# Selection of a crystal with a target Young's modulus from crystals of space group Cm that contain phosphorus

From a set of 13 crystals of space group Cm that contain phosphorus, a crystal with a Young's modulus of 75 GPa, allowing a deviation of 7 GPa, is to be found. Each candidate is calculated individually in SevenNet at the SevenNet-l3i5 level. Values of formation energy from earlier calculations are given for each candidate in the following table.

```
candidate	formation energy (eV/atom)
Al2GaIn5As2P6	-0.3152
Ga5Sb2PN2	0.0117
AlGa4SbAs3P	-0.3370
TaNbV2P4	-0.8328
TaNb2VP4	-0.9221
TaNbP2	-0.9725
Al3Ga3As5P	-0.4416
AlGaIn3P3N2	-0.2090
B6PN5	-0.8392
Al6PN5	-1.1319
Ga6PN5	-0.3218
Ga4In2As3P3	-0.3241
Al4As3P	-0.5299
```

Candidates are selected using a trend found in earlier results for crystals of space group Cm that contain phosphorus: those with a higher formation energy mostly have a lower Young's modulus. For Al4As3P, the first candidate, the calculated Young's modulus is 86 GPa. A higher formation energy is sought in the next candidate because the last result lies above the target. This leads to Al3Ga3As5P, with -0.4416 eV/atom, which gives 82 GPa. The search ends here, since this crystal reaches the target of 75 GPa within the tolerance after two runs.